The pressure of BiN (zinc blende) is to be brought to -6.9 GPa, within 0.6 GPa, by choosing the volume per atom. Calculations use PBE in VASP 6.6.1. Only the settings 20.218, 20.967, 21.395, 21.783, 21.823, 22.251 and 23.534 Å³ are available for calculation.

Run 1 is at 21.395 Å³ and gives 0.0 GPa. The last result was too high. The relevant physical fact is that a smaller volume means a higher pressure. Accordingly, 21.823 Å³ was chosen next. This run gave -1.6 GPa. Drawing a straight line through the last two runs gives about 23.241 Å³. At 23.534 Å³, the nearest available setting, the result is -6.5 GPa. This result matches the target of -6.9 GPa within the tolerance. The search ends here, after three runs.